The aim here is to find the strain along [0001] under uniaxial stress for which TaCo3 (R-3m) has a volume per atom of 12.173 Å³, within 0.020 Å³, using PBE calculations in VASP 6.6.1. Runs are limited to 0, +1.5, +3 and +4.5 %, and no intermediate settings are available.

Starting at 0 %, we obtain 11.974 Å³. Physically, stretching a crystal usually gives it more volume. As the value so far is too low, the next run was made with +3 %, which yields 12.173 Å³. This lies within the tolerance, and the search is complete after two runs in total.